For 10 selenium-doped crystals I look for a substitution energy of 2.615 eV, allowing 0.100 eV. The substitution energy is calculated in UPET 0.3.1 with PET-OMat-S, one candidate after another. Earlier calculations give the following values of change in volume per atom for the candidates.

```
candidate	crystal structure	defect	change in volume (%)
GeO2	Pbcn	Se-doped, cell of 24 atoms	3.375
Al3Sb2P	I-4m2	Se-doped, cell of 30 atoms	1.107
YSc2InN4	I-4m2	Se-doped, cell of 32 atoms	4.689
AlIn2Sb2As	P3m1	Se-doped, cell of 24 atoms	-1.091
Sc4InN5	C2/m	Se-doped, cell of 30 atoms	5.063
Ga3Sb2As	P3m1	Se-doped, cell of 24 atoms	1.401
NaSnSb	P6_3mc	Se-doped, cell of 24 atoms	-0.737
In2FeS4	spinel	Se-doped, cell of 28 atoms	0.945
CsBr	I4/mmm	Se-doped, −1.5% biaxial strain in the (001) plane, cell of 32 atoms	0.228
PbS	rock salt	Se-doped, cell of 32 atoms	0.742
```

For selenium-doped crystals, earlier results show that a higher substitution energy mostly comes with a larger change in volume per atom. This guides my choice among the candidates.

1. A first calculation, for Se-doped Al3Sb2P, gives a substitution energy of -0.107 eV.
2. The value falls short of the target. Next comes Se-doped YSc2InN4, with a larger change in volume per atom of 4.689 %, and it gives 2.514 eV.
3. On a straight line through the last two results the target lies at a change in volume per atom of about 4.827 %, so I go to Se-doped Sc4InN5, which comes nearest among the rest at 5.063 %. It yields 2.557 eV.

The search is complete after three runs, since this is the crystal sought.